# Tuning the elastic constant C12 of ZnSe (zinc blende) by pressure

To establish the pressure at which the elastic constant C12 of ZnSe (zinc blende) equaled 58.3 GPa to within 0.7 GPa, a series of PBEsol calculations was run in Quantum ESPRESSO. Only the settings 0, 1, 2 and 3 GPa were available for the calculations.

We started at 2 GPa and obtained 63.3 GPa. The value so far was too high, so a second calculation was performed at 0 GPa to determine the direction. This gave 54.0 GPa. A straight line through the last two runs reached the target at about 0.9 GPa. The nearest available setting, 1 GPa, gave 58.6 GPa. This value fell within the tolerance, so the search was concluded after three runs.